For CaH2O2 (P-3m1), the number of layers is adjusted until the electron affinity comes to 1.072 eV, within 0.004 eV. The electron affinity is calculated with PBE+D3(BJ) in VASP 6.6.1. Runs are available only at 1, 2, 3 and 4 layers.

The first setting is 2 layers. It gives 1.102 eV. This lies above the target. A single run cannot show the trend, so the next run is at 1 layer. The result is 1.202 eV. The last step went the wrong way. The next run is at 3 layers, on the other side. It gives 1.072 eV. This value lies close enough to the target of 1.072 eV. The search is complete.